### Adjusting pressure to reach a chosen minimum optical phonon frequency in Cs2O (R-3m)

This workflow looks for the pressure that brings the minimum optical phonon frequency of Cs2O (R-3m) to 67 cm⁻¹, allowing a deviation of 1 cm⁻¹, and answers the question with PBEsol calculations in VASP. The available settings are 0, 1.5, 3 and 4.5 GPa, and runs at any other setting are not possible.

The initial run is made at 0 GPa and returns 52 cm⁻¹. With the starting setting at the edge of what is available and its result below the target, the search can only proceed in one direction. It moves to 3 GPa, where the calculation returns 63 cm⁻¹. From the last two points, a linear estimate places the target at roughly 4.1 GPa. The run at 4.5 GPa, the closest setting on offer, returns 67 cm⁻¹. Since the result falls inside the tolerance, the search is complete after three runs.

For reference, the runs described so far are listed below in the order in which they were performed.

```
pressure (GPa)  min. optical phonon at Γ (cm⁻¹)
0                                            52
3                                            63
4.5                                          67
```